At what pressure does the density of Sr2HfTiO6 (P4/mmm) come to 6.42 g/cm³? A result within 0.01 g/cm³ is accepted, and each run is made with PBE in Quantum ESPRESSO 7.5. Calculations can be carried out at the following settings only: 0, 1.5, 3, 4.5 and 6 GPa.

A starting value of 6.46 g/cm³ is obtained at 6 GPa. It is known that pressure raises the density. With the current value too high, the setting is therefore moved to 4.5 GPa, and 6.41 g/cm³ is obtained.

This is within the tolerance, and the search is ended. From interpolation between the runs, the setting for exactly 6.42 g/cm³ is estimated to be about 4.80 GPa.